At which share of Si replaced by Sn does the Debye temperature of SiC (zinc blende) reach 1154.84 K, within 30.00 K? Calculations with PBEsol in VASP answer this. Runs can only be done at 0, 25, 50, 75 and 100 %.

The first setting is 25 %, and it gives 832.15 K.

This is below the target, and one run cannot tell which way to move. A second run at 0 % gives 1146.94 K. That lies within the tolerance around the target of 1154.84 K. The search stops here.